The aim is to find the biaxial strain in its plane at which WMo2S6 (single layer) attains a mean nearest-neighbour distance of 2.392 Å, to within 0.001 Å. Calculations with Stillinger-Weber in LAMMPS provide the answer. Runs are available at 0, +0.8, +1.6 and +2.4 % and at no other settings.

We begin at 0 % and obtain 2.383 Å. The value so far is too low. Since stretching a crystal usually moves its atoms apart, the search moves to +1.6 %, which gives 2.402 Å. A linear estimate places the target at about +0.76 %. Taking the nearest available setting, +0.8 %, we obtain 2.392 Å. This meets the target of 2.392 Å within the tolerance, so no further runs are needed.